## Search among crystals that contain caesium for a crystal with the wanted volume per atom

We are looking for a crystal with a volume per atom of 27.5 Å³, give or take 0.8 Å³, among 12 crystals that contain caesium. Each candidate is calculated in turn with WC, using SIESTA 5.4.2. The mean atomic mass of every candidate is already known and is listed below.

| candidate | structure | mean atomic mass (u) |
|---|---|---|
| CsRbSCl6 | P4_2/mmc | 51 |
| Cs2CuAsBr6 | P4/mmm | 88 |
| Cs2AgBiBr6 | Fm-3m | 106 |
| Cs2PtI6 | Fm-3m | 136 |
| Cs2LiGaI6 | P4/mmm | 110 |
| CsCu2F3 | Cmcm | 53 |
| CsNaSe | P4/nmm | 78 |
| Cs2AgAsBr6 | Fm-3m | 93 |
| CsCaF3 | cubic perovskite | 46 |
| Cs2LiAlI6 | P4/mmm | 106 |
| CsK4 | C2/m | 58 |
| Cs2PtC2 | P-3m1 | 97 |

For crystals that contain caesium, earlier data show a larger volume per atom mostly accompanying a higher mean atomic mass. That trend informs which candidate comes next.

We begin with Cs2AgAsBr6. Its volume per atom is calculated as 32.0 Å³. Since that is too high, Cs2CuAsBr6 is run next for its lower mean atomic mass (88 u). It gives 30.0 Å³. Too high. Moving to a lower mean atomic mass, we try CsNaSe (78 u), which gives 35.8 Å³. The result for CsNaSe moved away from the target, against the rule of thumb, so mean atomic mass is not all that counts. The search goes on. Since that is too high, CsK4 is run next for its lower mean atomic mass (58 u). It gives 67.0 Å³. With CsK4 the value moved away from the target rather than towards it, which shows that mean atomic mass is not the whole story. The search continues. As the result is above the target, the next candidate should have a lower mean atomic mass. CsCaF3, at 46 u, comes out at 17.8 Å³. Linear estimate from the last two results: a mean atomic mass of about 48 u. The closest remaining candidate is CsRbSCl6, at 51 u, which gives 27.6 Å³. This crystal meets the target of 27.5 Å³, so no further candidates need checking.